Setting the density of Si3GeO8 (C2) by adjusting the biaxial strain in the (001) plane

The aim is to find the biaxial strain in the (001) plane giving Si3GeO8 (C2) a density of 2.597 g/cm³, accurate to 0.009 g/cm³. Each run is a PBEsol calculation in VASP. Any answer must be taken from the settings that can actually be run, which are -1.6, -0.8, 0, +0.8 and +1.6 %.

A first calculation at −0.8 % yields 2.714 g/cm³. So far the result is too high, and we know that stretching a crystal usually lowers its density. That points to +0.8 % as the next setting. It gives 2.623 g/cm³. A linear estimate from the last two runs gives about +1.26 %. The nearest setting we can use is +1.6 %, and it yields 2.578 g/cm³. The target of 2.597 g/cm³ sits between the values for the adjacent settings +0.8 % and +1.6 %, and neither lies within the tolerance. The search therefore stops with no setting found. The best of the two is +1.6 %, at 2.578 g/cm³, and linear interpolation suggests the target would be reached at about +1.26 %.